In this example, the biaxial strain in the (001) plane is sought at which the mean nearest-neighbour distance of WMo6 (Fmmm) reaches 2.723 Å, within 0.001 Å. The question is answered by calculations with PET-OMat-S in UPET 0.3.1. The choice of settings is limited, since a run can be set up only at 0, +0.75, +1.5 and +2.25 %.

The search is started at 0 %, where 2.737 Å is obtained. The first run was made at an end of the range, and the value obtained was too high. Only the settings on one side therefore remain, so +1.5 % is tried next. It gives 2.728 Å. The next setting is found with a straight line through the last two runs, which meets the target at about +2.33 %. At +2.25 %, the nearest setting available, a value of 2.723 Å is obtained. This is within the tolerance, so the search is complete.